At which pressure does the lattice parameter c of SiGe2Pb3 (P3m1) come to 10.97 Å? The tolerance is 0.01 Å. Runs are done with PET-OMat-S in UPET. The choice is limited to 0, 0.5, 1 and 1.5 GPa. Runs at other settings are not possible.

Starting point: 0 GPa. Result: 11.09 Å. Current value: too high. Since pressure usually shortens the lattice parameters, the search moves toward 1 GPa. The run at 1 GPa gives 11.00 Å. A straight line through the last two runs reaches the target at about 1.33 GPa. The nearest available setting is 1.5 GPa. It gives 10.97 Å. The value is within the tolerance. The target was 10.97 Å. Runs made: three runs.